The task is to find, among 15 crystals of space group Fmm2, a crystal with a shear modulus of 47 GPa. The tolerance is 2 GPa. The calculations use PBE in the unnamed code, one candidate at a time.

The following table lists the formation energy of the candidates. Each value is taken from earlier calculations.

| candidate | formation energy (eV/atom) |
|---|---|
| Na3SbSe2S2 | -0.7526 |
| Ga3InSb2As2 | -0.2024 |
| Al2Ga2SbAs3 | -0.3372 |
| Al2Ga2AsP3 | -0.5000 |
| Al2Ga2Sb3As | -0.2151 |
| Si4GeSn3 | 0.1327 |
| Na3PSe2S2 | -0.8288 |
| Zn3CdTe2Se2 | -0.5504 |
| GaIn3Sb2As2 | -0.1716 |
| Al2Ga2As3P | -0.4429 |
| Mg6BiSbAs2 | -0.4114 |
| K3PSe2S2 | -0.9342 |
| Si4Ge3Sn | 0.0612 |
| Li3PSe2S2 | -0.8338 |
| ZnCd3Te2Se2 | -0.5363 |

Earlier results for crystals of space group Fmm2 help here. In them, formation energy and shear modulus mostly increase together. The choice of candidate follows from this.

We start with Zn3CdTe2Se2. The calculation gives 21 GPa. Since the result is too low, the next candidate has a higher formation energy. It is Si4Ge3Sn, whose formation energy is 0.0612 eV/atom. The calculation gives 49 GPa. This value is close enough to 47 GPa. The search is complete after two runs.